### Searching crystals that contain aluminium for a chosen degree of spin polarisation near the Fermi level

We search among 9 crystals that contain aluminium for one with a degree of spin polarisation near the Fermi level of 53.14 %. A difference of 2.00 % is allowed. Each candidate is calculated in turn with WC in FLEUR MaX-R8.1. The crystal structures were relaxed beforehand with r2SCAN. For each candidate we already know the mean atomic mass:

| candidate | mean atomic mass (u) |
|---|---|
| AlInFe4B4 (Cmmm) | 41 |
| Mn4Al5Ni (P4/mmm) | 41 |
| Mn2AlCo4Ge (P4/mmm) | 56 |
| AlFe3C (Pm-3m) | 41 |
| Mn4Al5Co (P4/mmm) | 41 |
| TaAlCo6 (P-6m2) | 70 |
| Mn3AlC (Pm-3m) | 41 |
| MnAl2 (P4/mmm) | 36 |
| Mn5Al4Ga (P4/mmm) | 45 |

The mean atomic mass helps us here. In earlier results for crystals that contain aluminium, crystals with a higher mean atomic mass mostly also had a higher degree of spin polarisation near the Fermi level. First we calculate Mn4Al5Ni. Its degree of spin polarisation near the Fermi level is 30.17 %. The value is below the target. Next comes Mn5Al4Ga, whose mean atomic mass is higher at 45 u. The result is 52.96 %. The result is close enough to 53.14 %, and the search stops here.